Tuning the band gap of Al3Ga2InN6 (Cm) by pressure

The aim is to find the pressure at which the band gap of Al3Ga2InN6 (Cm) reaches 2.366 eV, within 0.020 eV. Calculations with PBE in VASP answer this. Runs were possible only at the settings 0, 4, 8 and 16 GPa.

At 0 GPa, the calculation yields 1.933 eV.

Since the first setting lies at one end of the range, a result that is too low leaves only one side open. The search moves to 8 GPa. This run gives 2.163 eV.

The last two runs suggest, on a straight line, a setting of about 15.1 GPa. The closest available choice is 16 GPa, which gives 2.357 eV.

The result falls within the tolerance. In total, the search took three runs.

The runs described above are summarised here in the order in which they were performed.

```
pressure (GPa)  band gap (eV)
0                       1.933
8                       2.163
16                      2.357
```